Search for the biaxial strain in the (001) plane at which Sn2Pb2Te2SeS (Pm) reaches a given minimum direct gap

Goal: a minimum direct gap of 0.557 eV for Sn2Pb2Te2SeS (Pm), within 0.010 eV, by varying the biaxial strain in the (001) plane. All runs use LAK in VASP. Geometries were relaxed with PBE in a preceding step. Runs are possible only at -1, -0.5, 0, +0.5 and +1 %.

The search starts at +0.5 % with a result of 0.660 eV. The result lies above the target, and a single run gives no direction. The run at 0 % gives 0.641 eV.

The last step went the right way but not far enough, so the next run is at −1 %, further on. It gives 0.514 eV. From a straight line through the last two results, the target lies near −0.66 %. At −0.5 %, the closest available setting, the result is 0.584 eV. The target 0.557 eV lies between the results for the neighbouring settings −1 % and −0.5 %, but neither is within the tolerance. The closest is −0.5 %, with 0.584 eV. A straight line between the two results reaches the target at about −0.69 %.